# Tuning of the density of Rb2S (antifluorite) by biaxial strain in the (110) plane

For Rb2S (antifluorite), the biaxial strain in the (110) plane giving a density of 2.90 g/cm³ within 0.01 g/cm³ is located with PBEsol calculations in VASP 6.6.1. The settings available for runs are limited to -1.2, 0, +1.2 and +2.4 %.

A first run is made at 0 %, giving 2.98 g/cm³. It is known that stretching a crystal usually lowers its density. With the current value too high, +2.4 % was therefore chosen next, and 2.90 g/cm³ was obtained. With this, 2.90 g/cm³ is matched within the tolerance after two runs, and the search is closed.